## Matching the lattice parameter c of CaTi2PbO6 (P4/mmm) to a goal through the pressure

The question here is at which pressure the lattice parameter c of CaTi2PbO6 (P4/mmm) reaches 3.8322 Å, within 0.0030 Å. We answer it with PBEsol calculations in VASP 6.6.1. The available settings are limited to 0, 2, 4 and 8 GPa.

Our first try is at 0 GPa, which gives 3.8818 Å. Our current value is too high, and pressure usually shortens the lattice parameters. The search therefore moves to 2 GPa, which gives 3.8683 Å. From a straight line through the previous two runs, the estimate is about 7.3 GPa. The next run is at 8 GPa, as near to it as we can get, giving 3.8314 Å. This lies within the tolerance around the target of 3.8322 Å, and the search stops after three runs.